Which of the 17 crystals that contain magnesium has a density of 2.111 g/cm³, to within 0.100 g/cm³? The density is calculated for one candidate at a time with MS1 in VASP 6.6.1. The candidates, with their known values of mean atomic mass, are as follows.

```
candidate              mean atomic mass (u)
MgTiN2 (I-42d)                         25.0
MgGeN2 (I-42d)                         31.2
MgZn3Se4 (P3m1)                        67.0
MgGa2Se4 (I-4)                         68.5
MgS (wurtzite)                         28.2
MgS (zinc blende)                      28.2
MgGa2Te3Se (P1)                        89.4
LiMgAs (half-Heusler)                  35.4
MgGa2Te4 (I-4)                         96.3
MgGeAs2 (I-42d)                        61.7
MgGa2Te2Se2 (C2)                       82.4
Mg3ZnTe4 (P-43m)                       81.1
Mg2TaO3 (P-3m1)                        46.3
MgGa2TeSe3 (P1)                        75.5
MgS (rock salt)                        28.2
MgS (NiAs type)                        28.2
MgSe (zinc blende)                     51.6
```

In earlier results for crystals that contain magnesium, crystals whose mean atomic mass is higher mostly have a density that is higher as well. This trend steers the search.

The search starts with Mg3ZnTe4. Its density comes out at 4.112 g/cm³. Since the value is too high, Mg2TaO3 is tried next because of its lower mean atomic mass of 46.3 u. Its result is 7.887 g/cm³. The result for Mg2TaO3 moved away from the target, contrary to the rule of thumb, so the mean atomic mass does not determine the outcome on its own. The search continues. As the value exceeds the target, a crystal with a lower mean atomic mass is chosen next. This is MgS (wurtzite), at 28.2 u, and the result is 2.053 g/cm³. The value is close enough to 2.111 g/cm³, so this is the crystal required.